**Adjusting share of Ba replaced by Sr to reach a chosen lattice parameter c in Ba2ScNbO6 (P4/mmm)**

The lattice parameter c of Ba2ScNbO6 (P4/mmm) should come to 8.2890 Å (tolerance 0.0090 Å). The share of Ba replaced by Sr is varied, and each setting is calculated with PBE in Quantum ESPRESSO. Runs can be done only at 0, 25, 50, 75 and 100 %.

The first setting tried is 0 %, which gives 8.3703 Å. Too high on the first run, which already used an extreme setting. The remaining choices all lie on one side. Trying 25 %: 8.3301 Å. The last two runs, joined by a straight line, put the target near 51 %. Next is 50 %, the nearest available, with 8.2881 Å. Close enough to 8.2890 Å. Stopped after three runs.